**Biaxial strain in the (111) plane needed for a given in-plane stress of Nb3Sb (Pm-3n)**

Which biaxial strain in the (111) plane gives Nb3Sb (Pm-3n) an in-plane stress of 1.6 GPa, within 0.4 GPa? Runs with PET-OMat-S in UPET 0.3.1 are used to find it. Runs are available only at -2, -1, +1 and +2 %.

The first setting is -1 %. It gives -2.2 GPa.

The last result was too low. The next setting was chosen on the side indicated by a known effect. That effect is that more stretching needs more tensile stress. With +2 %, the value is 3.7 GPa.

A straight line through the last two runs reaches the target at about +0.9 %. The nearest available setting is +1 %. It gives 1.8 GPa.

This value lies close enough to the target of 1.6 GPa. The search is complete.